The question addressed was at which pressure the elastic constant C11 of ZnO (rock salt) attains 304.9 GPa, within 5.0 GPa. It was answered by PET-OMAD-S calculations performed with UPET 0.3.1. For this search, computations are limited to the settings 0, 3, 6 and 12 GPa.

A first calculation was made at 0 GPa, yielding 238.9 GPa. A value below the target was obtained in the first run, which used a setting at one end of the range. The search is therefore continued on the one remaining side, with 3 GPa. The result is 278.9 GPa. According to a straight line through the last two runs, the target lies at about 5.0 GPa. The closest setting available, 6 GPa, gave 308.4 GPa. The tolerance is met, and the search is concluded with three runs in total.

All runs described above are listed in the table below in the order in which they were performed.

| pressure (GPa) | C11 (GPa) |
|---|---|
| 0 | 238.9 |
| 3 | 278.9 |
| 6 | 308.4 |